# Matching a required band gap of GaAgHg2Se4 (I-42m) through the share of Se replaced by S

This search looked for the share of Se replaced by S that gave GaAgHg2Se4 (I-42m) a band gap of 0.90 eV, within 0.03 eV. The band gap was calculated with HSE06, using VASP. Runs were possible only at the settings 0, 25, 50, 75 and 100 %, so the calculations were limited to these values.

The search began at 100 %, with a result of 1.22 eV.

With the first result too high at the outermost setting, only one direction was left to search. I then ran 50 %, and it gave 0.91 eV. As this was close enough to 0.90 eV, the search was finished.